**Adjusting biaxial strain in the (11-20) plane to reach a target effective hole mass in AlInO3 (R3c)**

Target: an effective hole mass of 2.735 mₑ for AlInO3 (R3c), within 0.010 mₑ. Setting varied: biaxial strain in the (11-20) plane. Method: PBEsol in VASP. Only the settings -0.5, 0, +0.5 and +1 % can be used here, so any value in between has to be judged from these runs.

Run 1 is at +1 % and yields 2.530 mₑ. We began at the edge of the range of settings, and the value fell short. The search can only continue on the remaining side, and the next candidate is 0 %, giving 2.679 mₑ. A linear estimate from the last two runs puts the target near −0.38 %. We run at −0.5 %, the closest available setting, and get 2.738 mₑ. This is acceptably close to the target of 2.735 mₑ, so the search is complete.